The question: at which share of Li replaced by Na does the electronic permittivity of LiF (rock salt) reach 1.90, within 0.01? Calculations with PBE in the unnamed plane-wave code answer it. Runs are available only at 0, 25, 75 and 100 %.

At 25 %, the first run yields 1.99.

This value is too high. One run does not show which way to go. So a second run is made at 100 %, and it gives 1.86.

A straight line through the last two runs reaches the target at about 77 %. The nearest available setting is 75 %. It gives 1.90.

This falls within the tolerance. No further runs are needed.